Target: minimum direct gap of NaPO3 (R-3c) equal to 7.42 eV, within 0.01 eV. The biaxial strain in the (0001) plane needed is found from GLLB-SC calculations in GPAW. Relaxation of the structures had been done with r2SCAN in advance. Only the settings -3, -1.5, 0, +1.5 and +3 % are available for calculation.

The first run is made at 0 %. Result: 7.35 eV. Below target. To learn the direction, +1.5 % is tried next: 7.31 eV. The last two runs, joined by a straight line, put the target near −2.6 %. At −3 %, the nearest available setting, 7.42 eV is obtained. This meets the target of 7.42 eV within the tolerance. No further runs were made.